The question is which share of Ge replaced by Sn brings the density of SiGe3S8 (C2) to 3.18 g/cm³, within 0.02 g/cm³. Calculations with PBE in SIESTA answer it. The set of possible settings is limited to 0, 33.3, 66.7 and 100 %.

The first run, at 66.7 %, gives 3.08 g/cm³. The value is too low, and one run gives no direction. So the next run is at 33.3 %. It gives 2.97 g/cm³. A straight line through the last two results points to roughly 97 %. The next run uses 100 %, the nearest setting. It yields 3.19 g/cm³. The result lies within the tolerance. No further runs are needed.

Run log, in order of execution:

| share replaced (%) | density (g/cm³) |
|---|---|
| 66.7 | 3.08 |
| 33.3 | 2.97 |
| 100 | 3.19 |